On the biaxial strain in the (001) plane required for a target volume per atom in Ta2OsMo (Heusler)

The aim is to find the biaxial strain in the (001) plane that brings the volume per atom of Ta2OsMo (Heusler) to 16.47 Å³ within 0.05 Å³, using PBE calculations performed in VASP. The available runs are restricted to the settings -1.5, 0, +1.5 and +3 %.

Starting at +3 %, the calculation returns 17.15 Å³. As the current value is too high and stretching a crystal usually gives it more volume, the search moves to +1.5 %. The result there is 16.79 Å³. The last two results, joined by a straight line, reach the target at roughly +0.2 %. At 0 %, the nearest available setting, the result is 16.44 Å³. This lies within the tolerance, and the search is complete after three runs.